The question was what pressure brings the minimum direct gap of Si2N2O (Cmc2_1) to 5.045 eV, give or take 0.020 eV. I searched for the answer with PBEsol in VASP. Of all the settings, only 0, 1.5, 3 and 6 GPa are open to me for runs.

My first run, at 0 GPa, gave 4.936 eV.

The value from my first run was too low, and that run had used the last setting available in that direction. That left one side only, so I tried 1.5 GPa and got 5.034 eV.

Close enough to the target, so I stopped here.